The volume per atom of Sc5AlN6 (P2/m) depends on the strain along [001] under uniaxial stress. Runs with MACE-MPA-0 in MACE 0.3.16 are used to find where it comes to 10.88 Å³, within 0.01 Å³. Runs can only be done at -3, -2, -1 and 0 %. Nothing in between is available.

The search begins at 0 %, with a result of 11.02 Å³.

The value so far is too high. Since stretching a crystal usually gives it more volume, the next run moves to -2 %, which gives 10.88 Å³.

This lies within the tolerance, and the search ends.